The goal is a lattice parameter a of 3.1500 Å, with a tolerance of 0.0300 Å. We go through 10 crystals of space group P3m1 that contain nitrogen one at a time and calculate the lattice parameter a with rev-vdW-DF2 in VASP 6.6.1.

For all candidates, the mean atomic mass is available beforehand, as listed below.

```json
[
  {"candidate": "Sb4NCl", "mean atomic mass (u)": 89.42},
  {"candidate": "Sb4BrN", "mean atomic mass (u)": 96.83},
  {"candidate": "Ga8P3N5", "mean atomic mass (u)": 45.05},
  {"candidate": "In4B2P3N3", "mean atomic mass (u)": 51.32},
  {"candidate": "Al3In3Sb2N4", "mean atomic mass (u)": 60.41},
  {"candidate": "Al4In2AsN5", "mean atomic mass (u)": 40.21},
  {"candidate": "AuBBrN", "mean atomic mass (u)": 75.42},
  {"candidate": "GaAlN2", "mean atomic mass (u)": 31.18},
  {"candidate": "ScGa2BN4", "mean atomic mass (u)": 31.41},
  {"candidate": "GaInBN3", "mean atomic mass (u)": 39.56}
]
```

For crystals of space group P3m1 that contain nitrogen, earlier results indicate that the mean atomic mass and the lattice parameter a mostly rise together. The search therefore picks candidates by their mean atomic mass. A calculation on GaInBN3 opens the search and returns 2.9073 Å. Since the value is too low, the next choice is Al3In3Sb2N4, with a higher mean atomic mass of 60.41 u. The calculation returns 3.2152 Å. We next calculate In4B2P3N3, whose mean atomic mass of 51.32 u lies nearest to the estimate of about 55.99 u from a straight line through the last two results. It gives 3.2571 Å. The result for In4B2P3N3 moves away from the target, against the rule of thumb, so the mean atomic mass does not decide the outcome alone. The search continues. To bring the result down toward the target, we choose a lower mean atomic mass: Ga8P3N5 with 45.05 u, giving 3.2347 Å. Since the value is too high, the next choice is Al4In2AsN5, with a lower mean atomic mass of 40.21 u. The calculation returns 3.1703 Å. The search therefore ends with this crystal as the one sought.